# Screening films that contain magnesium by density of states near the Fermi level

The question was which of 11 films that contain magnesium has a density of states near the Fermi level of 1.0 states/eV per atom, within 0.1 states/eV per atom. I calculated the density of states near the Fermi level one candidate at a time with PBEsol in VASP.

I have listed the mean nearest-neighbour distance for every candidate below, as known from earlier calculations.

| candidate | crystal structure | film | mean nearest-neighbour distance (Å) |
|---|---|---|---|
| MgAl2AgAu2(10-10) | P-3m1 | 11.6 Å | 2.6338 |
| MgZn2CuO4(010) | – | 11 Å, Cu at the surface | 1.9132 |
| LaMgAg2(110) | Heusler | 10.1 Å | 2.9012 |
| MgTaN2(110) | – | 9 Å, Mg at the surface | 2.1100 |
| Ba4Mg7In(10-10) | – | 11 Å, In at the surface | 3.3051 |
| MgNi4S6(0001) | R-3 | 16.0 Å | 2.2572 |
| LiMg(110) | CsCl type | 19.4 Å | 2.9317 |
| Mg3Au(0001) | – | 8 Å, Mg at the surface | 2.7526 |
| MgAg(10-10) | R-3m | 4.3 Å | 2.7828 |
| BaMg2(10-10) | P6_3/mmc | 11.4 Å | 3.2971 |
| MgCuAg(0001) | – | 13 Å, Mg at the surface | 2.6924 |

Earlier results for films that contain magnesium show that those with a larger mean nearest-neighbour distance mostly have a higher density of states near the Fermi level as well, so I used that to guide the choice.

MgZn2CuO4(010) came first and gave 0.3 states/eV per atom. That is too low, so the next candidate needed a larger mean nearest-neighbour distance: LiMg(110), with 2.9317 Å. It gave 0.5 states/eV per atom. Since the result was too low, I moved to a crystal with a larger mean nearest-neighbour distance, Ba4Mg7In(10-10) (3.3051 Å), and got 0.9 states/eV per atom. That matches the target of 1.0 states/eV per atom, so the search among the crystals ended here after three runs.